In-plane stress of Ti2AlC (P6_3/mmc) as a function of biaxial strain in the (0001) plane

At which biaxial strain in the (0001) plane does Ti2AlC (P6_3/mmc) reach an in-plane stress of 4.9 GPa, within 0.6 GPa? Runs with r2SCAN in the unnamed code answer this. The available settings are -2, -1, +1 and +2 %, and no others can be run.

The starting run, at -1 %, yields -3.8 GPa. As more stretching needs more tensile stress, a value that is too low calls for a step toward +1 %. That run gives 3.5 GPa. Right direction, not far enough. Next run at +2 %: 6.7 GPa. Result of the search: no setting fits. The neighbours +1 % and +2 % bracket 4.9 GPa, but both lie outside the tolerance. Closest is +1 % with 3.5 GPa. A straight line through both results crosses 4.9 GPa at roughly +1.4 %.

The table gives all runs described here, in chronological order.

```
strain (%),in-plane stress (GPa)
-1,-3.8
1,3.5
2,6.7
```